Selecting from crystals that contain gallium by degree of spin polarisation near the Fermi level

Among 8 crystals that contain gallium, the search is for one with a degree of spin polarisation near the Fermi level of 28 % within 1 %, using PBE+D3(BJ) calculations in VASP 6.6.1, one candidate at a time.

The table below lists the mean nearest-neighbour distance for each candidate, taken from earlier calculations.

| candidate | structure | mean nearest-neighbour distance (Å) |
|---|---|---|
| VGaSe2S2 | P2/m | 2.4171 |
| VGaSe2S2 | Pm | 2.3877 |
| GaCuS2 | P-6m2 | 2.2579 |
| MnGa2S4 | R3m | 2.3171 |
| VGaAs2I2 | Cm | 2.5693 |
| VGaSe2O2 | P-6m2 | 2.3766 |
| VGaTe4 | P-6m2 | 2.7570 |
| MnAlGaSe4 | R3m | 2.4424 |

In earlier results for crystals that contain gallium, the degree of spin polarisation near the Fermi level is mostly higher where the mean nearest-neighbour distance is larger. This is used to choose the next candidate.

The search opens with MnGa2S4, which gives 0 %.

The value lies below the target, so the search turns to a larger mean nearest-neighbour distance and takes VGaAs2I2, at 2.5693 Å. This gives 29 %.

Its value matches the target of 28 % within the tolerance, so the search ends here.